## Pressure as a handle on the mean nearest-neighbour distance of CoRh (P4/mmm)

For CoRh (P4/mmm), the task is to tune the pressure until the mean nearest-neighbour distance is 2.5183 Å to within 0.0020 Å. The calculations were done with RPBE in VASP 6.6.1. Runs are limited to 0, 3, 6 and 12 GPa, and no other settings are available.

The first setting tried is 0 GPa, which gives 2.5667 Å. As the value is too high and pressure usually brings the atoms closer together, the search shifts to 6 GPa. That run gave 2.5411 Å.

Drawing a straight line through the last two results puts the target at roughly 11.3 GPa. The closest available setting, 12 GPa, gives 2.5188 Å. This one is inside the tolerance, which ends the search.

Here are all the runs described above, in the order I ran them:

```
pressure (GPa),mean nearest-neighbour distance (Å)
0,2.5667
6,2.5411
12,2.5188
```